Which share of Ti replaced by Ge gives TiO2 (Fd-3m) a volume per atom of 23.38 Å³ within 0.20 Å³? Runs with PBEsol in VASP answer this. Calculations can be run at 0, 25, 50, 75 and 100 % and at no other settings.

Starting at 75 %, the result is 21.72 Å³. The value is too low, and the direction is not yet known. A second run at 100 % gives 20.84 Å³. A straight line through the last two results points to about 28 %. The nearest setting, 25 %, gives 23.41 Å³. That matches 23.38 Å³ within tolerance, and the search stops here, after three runs.

The table lists every run in the order performed.

| share replaced (%) | volume per atom (Å³) |
|---|---|
| 75 | 21.72 |
| 100 | 20.84 |
| 25 | 23.41 |